I want to find the share of N replaced by C at which Al4B4AsN7 (Pm) has a lattice parameter a of 7.081 Å, within 0.010 Å. For this I use rVV10 in the unnamed code. Keep in mind that the only settings I am able to compute are 0, 3.57, 7.14 and 14.29 %.

Starting at 7.14 %, I find 7.202 Å.

The value is too high. With only one run I cannot yet tell in which direction to move, so I make a second run at 3.57 %, which gives 7.082 Å.

This is near enough to 7.081 Å, and the search is finished.